The question is at which biaxial strain in the (100) plane the volume per atom of MgZn3O4 (I-42m) reaches 11.83 Å³, within 0.02 Å³. This is answered by calculations with PET-OMat-S+D3(BJ) in UPET 0.3.1. Apart from -3, -1.5, 0, +1.5 and +3 %, no settings are accessible to the runs.

The initial run was done at -1.5 % and yields 11.96 Å³. The value so far is too high. Since stretching a crystal usually gives it more volume, the next run uses -3 %, which gives 11.83 Å³. The result is close enough to the target of 11.83 Å³, and two runs were needed in total.